Problem: at which pressure does the volume per atom of GeSnPb4 (P3m1) reach 36.01 Å³, to within 0.09 Å³? We answer this with MACE-MPA-0 calculations in MACE. Keep in mind that calculations are available only at 0, 0.5, 1 and 1.5 GPa, so the answer has to be one of these settings.

The calculation at 0 GPa comes out at 37.75 Å³. So far the result is too high. Recall that pressure lowers the volume per atom. Following that, we try 1 GPa next and obtain 36.56 Å³. Drawing a straight line through the last two results, we expect the target at about 1.46 GPa. The nearest setting we can use is 1.5 GPa, and it gives 36.04 Å³. This is within the tolerance, so the search stops here.

Below, the runs described above are listed in the order in which they were carried out.

| pressure (GPa) | volume per atom (Å³) |
|---|---|
| 0 | 37.75 |
| 1 | 36.56 |
| 1.5 | 36.04 |